**Finding the biaxial strain in its plane at which TaSnS4 (single layer) reaches a chosen work function**

We wish to determine the biaxial strain in its plane that brings the work function of TaSnS4 (single layer) to 5.58 eV, to within 0.01 eV. The calculations are made in GPAW 26.7.0 with r2SCAN. It should be mentioned that the crystal structures were taken from an earlier relaxation with PBEsol. The calculations can be carried out only at the following settings: 0, +1, +2 and +3 %.

To begin with, we try 0 %, and the result is 5.50 eV.

With the first run at an end of the range and its result too low, the remaining candidates lie on one side. +1 % is run next and gives 5.57 eV. Since this value is close enough to the target of 5.58 eV, the search is complete. It took two runs.